### A target defect formation energy among point defects in crystals that contain lanthanum

Which of 10 point defects in crystals that contain lanthanum has a defect formation energy of 11.8 eV, within 0.3 eV? We calculate defect formation energy for one candidate at a time, at the SevenNet-l3i5+D3(BJ) level with SevenNet.

From earlier calculations, the outward shift of the neighbours of every candidate is already known and is given in the following table.

```
candidate   crystal structure                                              defect  mean outward shift of neighbours (Å)
La2LuY3O9                P3m1           O vacancy (site 8 of 9), cell of 44 atoms                                   0.0
LaYAl2O6                  R32                         Y vacancy, cell of 39 atoms                                   0.2
LaYO3                    P3m1           O vacancy (3-fold site), cell of 29 atoms                                   0.0
LaTaO4                 P2_1/c           O vacancy (site 4 of 4), cell of 23 atoms                                   0.0
LaSc2GaO6                  R3          Sc vacancy (site 1 of 2), cell of 39 atoms                                   0.1
La2Ti2SiO9               C2/m           O vacancy (site 1 of 7), cell of 27 atoms                                  -0.3
LaHf2AgO6              Pmn2_1                        Hf vacancy, cell of 39 atoms                                   0.1
LaLuY2O6                   Pm  O vacancy (next to 2 La and 2 Y), cell of 29 atoms                                   0.0
LaTaSi2O8               I-4m2           O vacancy (site 1 of 2), cell of 35 atoms                                  -0.2
LaAs3O9                C222_1           O vacancy (site 1 of 5), cell of 25 atoms                                  -0.3
```

Among point defects in crystals that contain lanthanum, a larger outward shift of the neighbours has mostly gone with a higher defect formation energy in earlier results. The choice of candidates follows this trend.

First in line is the O vacancy in LaYO3, with a defect formation energy of 6.7 eV. Next is the Sc vacancy in LaSc2GaO6, whose outward shift of the neighbours of 0.1 Å is larger. Its result is 11.5 eV. This identifies the crystal sought, which concludes the search.